At what shear strain between [001] and [100] would the minimum optical phonon frequency of PtRu (P4/mmm) reach 148.1 cm⁻¹, within 0.5 cm⁻¹? Calculations with vdW-DF-C09 in SIESTA 5.4.2 were used to find out. Only a fixed set of settings was available for the simulations: 0, +1.12, +2.25 and +3.38 %.

At 0 %, the starting point, the result was 157.8 cm⁻¹. Since the first run, at one end of the settings, had landed too high, the remaining candidates all lay on one side of it. The calculation at +2.25 % followed and returned 154.0 cm⁻¹. The result moved toward the target without reaching it, so the search continued to +3.38 %, which gave 148.0 cm⁻¹. With that, the target of 148.1 cm⁻¹ was met, and the search stopped. Between the runs, the precise target of 148.1 cm⁻¹ corresponded to roughly +3.36 %.